At which share of Gd replaced by Li does the lattice parameter a of GdAg (CsCl type) reach 3.105 Å, within 0.030 Å? Calculations with PBEsol in VASP 6.6.1 answer this. Runs could be performed at 0, 25, 75 and 100 % and at no other settings.

The search begins at 75 %, which gives 3.333 Å. Since the value is too high and a single run gives no direction, a second one follows at 0 %, yielding 3.609 Å.

The last step went the wrong way, so the next run is at 100 %, on the other side. It gives 3.107 Å. The result falls within the tolerance, which concluded the search.